Locating a crystal with a chosen basal-plane thermal expansion coefficient at 300 K among crystals of three elements

Aim of this experiment: find, among 11 crystals of three elements, one with a basal-plane thermal expansion coefficient at 300 K of 15.5 ×10⁻⁶/K (tolerance 0.8 ×10⁻⁶/K). Method: PBEsol in VASP, one candidate after the other. We begin from values obtained in earlier calculations. The Debye temperature of each candidate is shown below.

```
candidate         elastic Debye temperature (K)
MgBeSe2 (P3m1)                              300
Cd2SnS3 (P-3m1)                             280
NbWSi4 (P4/mmm)                             639
CaBe2As2 (P-3m1)                            444
GaBP2 (R3m)                                 608
Pb3TeSe2 (P-3m1)                            198
SnPb2S3 (P-3m1)                             248
LiInSe2 (R-3m)                              280
RbIO3 (R3m)                                 245
TaNbC2 (P-3m1)                              582
AlGa2N3 (P3m1)                              683
```

For crystals of three elements, earlier results indicate that the basal-plane thermal expansion coefficient at 300 K is mostly smaller when the Debye temperature is higher. The next candidate is chosen with this in mind. We begin with Pb3TeSe2. Result: 18.8 ×10⁻⁶/K. The value exceeds the target. A candidate with a higher Debye temperature is SnPb2S3 (248 K), and its result is 22.8 ×10⁻⁶/K. SnPb2S3 does not follow the rule of thumb: its result lies further from the target. This shows that the Debye temperature is not all that matters. The search continues. Since we are above the target, we move to a higher Debye temperature. MgBeSe2, at 300 K, gives 10.4 ×10⁻⁶/K. The result is below the target. We therefore choose a candidate with a lower Debye temperature, namely Cd2SnS3 (280 K), and obtain 15.6 ×10⁻⁶/K. The search is complete: this is the crystal we were after, found after four runs.